Here we search among 10 crystals of space group R-3m that contain sulfur for a crystal with a volume per atom of 23.7 Å³, give or take 0.5 Å³. Each candidate is calculated separately with PBE in VASP. The table below gives the mean atomic mass of each candidate, a value we already know before the search begins.

| candidate | mean atomic mass (u) |
|---|---|
| RbYS2 | 60 |
| Ni2SO | 41 |
| MnCoS2 | 44 |
| Hg2TeS | 140 |
| ScTlS2 | 78 |
| CdPb3S4 | 108 |
| Fe3Co3S8 | 43 |
| KYS2 | 48 |
| LiYS2 | 40 |
| NaYS2 | 44 |

For crystals of space group R-3m that contain sulfur, earlier results suggest that a higher mean atomic mass usually goes together with a larger volume per atom. This gives us a useful hint about which candidate to try next.

A first calculation for CdPb3S4 gives 25.4 Å³. The result is too high. Following our rule, we turn to ScTlS2, which has a lower mean atomic mass of 78 u, and obtain 23.6 Å³. Since this result falls within the tolerance, we have found the crystal that matches 23.7 Å³, after two runs.